Which of 15 crystals of space group Pmmm has an effective electron mass of 0.516 mₑ, within 0.020 mₑ? The effective electron mass is calculated with PBEsol in VASP, one candidate at a time.

From earlier calculations, the minimum direct gap is available for every candidate. These values are tabulated below.

\begin{tabular}{lr}
\hline
candidate & minimum direct gap (eV) \\
\hline
Mg3ZnF8 & 5.35 \\
BaSrZrPbO6 & 1.98 \\
Y3ScIn2N6 & 0.38 \\
Rb2SnPbIBr5 & 0.60 \\
RbMgHBr2 & 4.00 \\
SrSiGePbO6 & 1.07 \\
BaSrZrHfO6 & 3.44 \\
Cs2SnPbIBr5 & 0.65 \\
KNaTaNbO6 & 1.86 \\
TlPbI2Br & 1.22 \\
K2SnPbIBr5 & 0.57 \\
BaCaZrHfO6 & 3.42 \\
Rb2SrSnIBr5 & 1.14 \\
Si3SnO8 & 3.04 \\
NaCdHBr2 & 2.42 \\
\hline
\end{tabular}

Among crystals of space group Pmmm, earlier results indicate that a larger minimum direct gap mostly goes with a larger effective electron mass. The choice of candidates was guided by this.

Starting with Rb2SnPbIBr5, an effective electron mass of 0.135 mₑ is obtained. Too low. Next is RbMgHBr2, whose minimum direct gap is larger (4.00 eV). Result: 0.365 mₑ. Since the result is too low, Mg3ZnF8 follows, its minimum direct gap being larger at 5.35 eV. It gives 0.552 mₑ. End of search, target 0.516 mₑ. The minimum direct gap of the wanted crystal is placed between 4.00 eV and 5.35 eV by the results so far and by the guiding rule. None of the remaining candidates has a minimum direct gap in this interval. Of the crystals computed, Mg3ZnF8 came closest, with 0.552 mₑ.